# Picking a crystal by c-axis thermal expansion coefficient at 300 K from crystals of three elements

I go through 10 crystals of three elements one by one, calculating the c-axis thermal expansion coefficient at 300 K with PBEsol in Quantum ESPRESSO 7.5, until one is within 1 ×10⁻⁶/K of 10 ×10⁻⁶/K. For each candidate the Debye temperature is already known from earlier calculations, as follows.

```
candidate	structure	elastic Debye temperature (K)
Al2SbP	R-3m	306.3
AlBN2	P-4m2	1192.6
WSiGe	I4mm	527.0
La2SO2	P-3m1	373.4
LiNbO3	P6_3	656.4
Ca2PBr	R-3m	310.9
SrZn2As2	P-3m1	291.5
CdGeN2	R-3m	479.7
AlInP2	P3m1	370.2
LaYO3	P-6m2	352.4
```

My choice follows earlier results for crystals of three elements, in which a higher Debye temperature mostly came with a smaller c-axis thermal expansion coefficient at 300 K.

I begin with SrZn2As2 and get 18 ×10⁻⁶/K. Since the value is too high, I pick LiNbO3, whose Debye temperature is higher at 656.4 K. Result: 6 ×10⁻⁶/K. The linear estimate from the last two results is a Debye temperature of roughly 534.8 K. The closest remaining candidate is WSiGe, at 527.0 K. Result: 9 ×10⁻⁶/K. It matches 10 ×10⁻⁶/K within the tolerance, so this is the crystal I wanted.